The aim is to determine at which pressure the density of HfSnPb2O6 (I4mm) reaches 9.526 g/cm³, within 0.020 g/cm³. This is addressed with calculations at the AM05 level in SIESTA 5.4.2. Calculations are available only at 0, 2, 4 and 6 GPa.

Starting at 6 GPa, the calculation gives 9.893 g/cm³. The value obtained so far is too high. Since pressure raises the density, the next setting is 2 GPa, which gives 9.648 g/cm³.

A straight line through the two most recent results suggests the target near 0.0 GPa. The closest available setting is at 0 GPa, and there the value is 9.518 g/cm³. This satisfies the tolerance. The search therefore ends, having required three runs in total.